The task is to find, among 12 films with (010) faces that contain nitrogen, one with a work function of 2.792 eV ± 0.040 eV. Candidates are calculated one after another with PBEsol in Quantum ESPRESSO.

Earlier calculations give the mean nearest-neighbour distance for every candidate, as the following table shows.

| candidate | crystal structure | film | mean nearest-neighbour distance (Å) |
|---|---|---|---|
| SrVN2(010) | P2_1/c | 7.3 Å | 1.95 |
| Zr2VCN2(010) | Imm2 | 4.5 Å | 2.10 |
| Nb2CrCN2(010) | Imm2 | 6.5 Å | 2.06 |
| Zr2HfCN2(010) | Imm2 | 9.1 Å | 2.19 |
| HfTi2CN2(010) | Imm2 | 4.3 Å | 2.09 |
| Ti2VCN2(010) | Immm | 6.2 Å | 2.02 |
| ZrHfCN(010) | P2_1/m | 6.5 Å | 2.13 |
| ZrHfNbN3(010) | Imm2 | 4.5 Å | 2.19 |
| Zr2NbCN2(010) | Imm2 | 9.1 Å | 2.17 |
| Zr6CN5(010) | Cmmm | 13.7 Å | 2.24 |
| Hf2W2N5(010) | C2/m | 6.4 Å | 2.05 |
| Ti2NbCN2(010) | Imm2 | 6.4 Å | 2.07 |

In earlier results for films with (010) faces that contain nitrogen, those with a larger mean nearest-neighbour distance mostly had a smaller work function. This trend is used to decide which candidate to try next. The first candidate is Nb2CrCN2(010), with a work function of 3.606 eV. Because the last result exceeds the target, Zr6CN5(010) is taken next for its larger mean nearest-neighbour distance of 2.24 Å. Its result is 2.385 eV. Because the last result falls short of the target, ZrHfCN(010) is taken next for its smaller mean nearest-neighbour distance of 2.13 Å. Its result is 3.433 eV. Since the value is too high, the next crystal should have a larger mean nearest-neighbour distance. The choice is Zr2HfCN2(010), at 2.19 Å, and it yields 2.560 eV. Assuming a linear relation through the last two results, the target corresponds to a mean nearest-neighbour distance of about 2.17 Å. The remaining candidate closest to this is Zr2NbCN2(010), with a mean nearest-neighbour distance of 2.17 Å, and it yields 2.795 eV. The deviation is within the tolerance. The crystal sought has therefore been found after five runs.